# Search over share of Co replaced by Ni for a target volume per atom in ZrCo6Si6 (P6/mmm)

Calculations with PBEsol in VASP 6.6.1 were used to determine at which share of Co replaced by Ni the volume per atom of ZrCo6Si6 (P6/mmm) comes to 11.76 Å³, within 0.02 Å³. Runs are available at 0, 16.7, 50, 83.3 and 100 % and at no other settings, which means the setting in question can only be one of these.

Starting at 83.3 %, the calculation gives 11.98 Å³. As the result is too high and the direction of change is not yet known, the next run is placed at 16.7 %, which yields 11.76 Å³. This satisfies the tolerance, and the search is complete.